Goal: among 12 crystals of three elements, find one with a minimum direct gap of 5.32 eV within 0.20 eV. The minimum direct gap is computed with PBEsol in the unnamed code for one candidate after another. Earlier calculations give the formation energy for each candidate, as follows.

| candidate | structure | formation energy (eV/atom) |
|---|---|---|
| Ga2CdO4 | I-4 | −1.628 |
| TaVO5 | I4mm | −2.421 |
| Sc3AlN4 | Pmmm | −1.807 |
| Al3InO6 | R-3 | −2.607 |
| NbInO4 | I-4m2 | −2.232 |
| Pb4TeS3 | R-3m | −0.502 |
| Zr2HfO6 | P-3m1 | −3.481 |
| CaMgC4 | Cmmm | 0.300 |
| Ca3ZnO4 | P4/mmm | −2.575 |
| ScGa5N6 | P3m1 | −0.743 |
| Al5InAs6 | Pmm2 | −0.391 |
| BaCa2F6 | P-3m1 | −3.892 |

Earlier results for crystals of three elements show that those with a higher formation energy mostly have a smaller minimum direct gap. This relation guides the choice among the candidates.

Starting with Sc3AlN4, I obtain a minimum direct gap of 0.20 eV. That is too low, so the next candidate should have a lower formation energy. I chose Zr2HfO6, whose formation energy is −3.481 eV/atom. It gives 3.69 eV. Below the target, so next comes BaCa2F6, whose formation energy is lower at −3.892 eV/atom. It gives 6.96 eV. Search status: ended without a candidate. The guiding rule, applied to the results so far, places the wanted formation energy between −3.892 eV/atom and −3.481 eV/atom. None of the candidates I have not yet tried lies in that window. For reference, the closest value I obtained was 3.69 eV, for Zr2HfO6.